At which share of Al replaced by Ga does the band gap of Sc2Al2InN5 (R-3m) come to 0.929 eV, within 0.001 eV? We answered this with PBEsol calculations in Quantum ESPRESSO 7.5. Only 0, 25, 50, 75 and 100 % are available as settings for the runs.

The first run, at 50 %, gives 0.923 eV. The value is too low, and one run does not show which way to go. A run at 100 % gives 0.932 eV. A straight line through the last two runs points to about 83 %. The run at 75 %, the nearest setting, gives 0.929 eV. The target was 0.929 eV, and this result is within the tolerance. The search ended after three runs.